This search concerned the pressure needed for ZrHfGa2P4F2 (Imm2) to reach a mean nearest-neighbour distance of 2.237 Å, within 0.004 Å. The mean nearest-neighbour distance was calculated with PBEsol, using the unnamed plane-wave code. Runs were possible at 0, 2, 4, 6 and 8 GPa and at no intermediate or further settings.

Starting at 0 GPa, the first result was 2.329 Å. The value so far was too high. Since pressure usually brings the atoms closer together, the next run used 2 GPa, which gave 2.311 Å. Drawing a straight line through the last two results placed the target near 10.2 GPa. The closest setting available was 8 GPa, and it gave 2.240 Å. The result lay within the tolerance of the target, so the search for 2.237 Å was complete after three runs.

The table below collects every run from this section, in the order in which they were performed.

```
pressure (GPa)  mean nearest-neighbour distance (Å)
0                                             2.329
2                                             2.311
8                                             2.240
```